**Screening crystals that contain sodium for a target band gap**

The question is which of 15 crystals that contain sodium has a band gap of 1.32 eV, within 0.20 eV. The band gap is calculated for one candidate at a time with optB88-vdW in SIESTA 5.4.2. Already known for each candidate is the mean atomic mass, as listed here:

| candidate | mean atomic mass (u) |
|---|---|
| Na2SnCl6 (Fm-3m) | 41.93 |
| NaNbO3 (R-3) | 32.78 |
| Na2HgSnSe3S (Cm) | 79.28 |
| NaPO3 (R3m) | 20.39 |
| Na2CuCl3 (P-3m1) | 35.98 |
| NaInBr4 (P3m1) | 76.24 |
| Na4Au2SbAs (Amm2) | 85.32 |
| NaMn2InTe4 (I-42m) | 94.76 |
| Na3Sb (P6_3/mmc) | 47.68 |
| NaMn2InS4 (I-42m) | 46.99 |
| Na6ZnSb2 (C2/m) | 49.65 |
| Na4Br3Cl (Pm-3m) | 45.89 |
| Na5Br2Cl3 (Immm) | 38.11 |
| NaMn2InSe4 (I-42m) | 70.45 |
| Na2Zn (I4/mcm) | 37.12 |

For crystals that contain sodium, earlier results show that a higher mean atomic mass mostly goes with a smaller band gap. This was used to guide the choice. Na3Sb was calculated first and gives 0.52 eV. Too low a value is obtained, so the search moves to a lower mean atomic mass. Na2CuCl3, at 35.98 u, gives 1.96 eV. From a straight line through the two most recent results, a mean atomic mass of about 41.18 u is expected to meet the target. Na2SnCl6, with 41.93 u, is nearest among those left and yields 1.70 eV. The value is too high. A candidate with a higher mean atomic mass, NaMn2InS4 at 46.99 u, was calculated next and yields 1.40 eV. The result lies within tolerance, so this is the crystal being searched for.